Finding the biaxial strain in the (010) plane that gives GaInTe2 (I222) a chosen in-plane stress

Which biaxial strain in the (010) plane gives GaInTe2 (I222) an in-plane stress of 0.81 GPa? A deviation of up to 0.09 GPa is accepted. The in-plane stress is calculated with MACE-MPA-0 in MACE 0.3.16. Calculations can be done for -2, -1, +1 and +2 % and for no other setting.

The first run, at +1 %, gives 0.44 GPa. So far the result is too low. We know that more stretching needs more tensile stress. That points to +2 %, which gives 0.87 GPa. This meets the target, 0.81 GPa, within the tolerance. The search took two runs. The exact value 0.81 GPa would fall at roughly +1.86 %, by interpolation between runs.